At which biaxial strain in the (111) plane does the volume per atom of AlCuRu (half-Heusler) come to 15.396 Å³, within 0.020 Å³? The question is addressed by calculations with PBE, carried out in Quantum ESPRESSO 7.5. Calculations are available only at -3, -1.5, 0, +1.5 and +3 %, so the question can be answered only for these settings.

For the first run, at 0 %, the value obtained is 15.236 Å³. As the result is too low and stretching a crystal usually gives it more volume, the search moves to +3 %. That run gives 15.395 Å³. That value is acceptable, and the search is complete.